Matching a target maximum zone-centre phonon frequency without LO shift within a set of crystals of the CsCl type

Using CHGNet 0.3.0 in the chgnet package, we look for a crystal with a maximum zone-centre phonon frequency without LO shift of 98.7 cm⁻¹, within 7.0 cm⁻¹, among 16 crystals of the CsCl type. The candidates are calculated one by one.

Each candidate comes with a known mean atomic mass, shown in this table.

| candidate | mean atomic mass (u) |
|---|---|
| AlCo | 43.0 |
| LuAu | 186.0 |
| LaHg | 169.8 |
| ErZn | 116.3 |
| MgSc | 34.6 |
| LiAu | 102.0 |
| AlRu | 64.0 |
| RbAu | 141.2 |
| CsAu | 164.9 |
| TaRu | 141.0 |
| MgAu | 110.6 |
| TiRh | 75.4 |
| MnNi | 56.8 |
| LiMg | 15.6 |
| FeCo | 57.4 |
| GdZn | 111.3 |

We pick candidates with one trend in mind. In earlier results for crystals of the CsCl type, a higher mean atomic mass mostly came with a lower maximum zone-centre phonon frequency without LO shift. Starting with AlCo, we get a maximum zone-centre phonon frequency without LO shift of 207.4 cm⁻¹. Since we are above the target, we move to a higher mean atomic mass and try ErZn, with a mean atomic mass of 116.3 u. This gives 94.4 cm⁻¹. The result is within the tolerance, and this crystal is the one the search was after.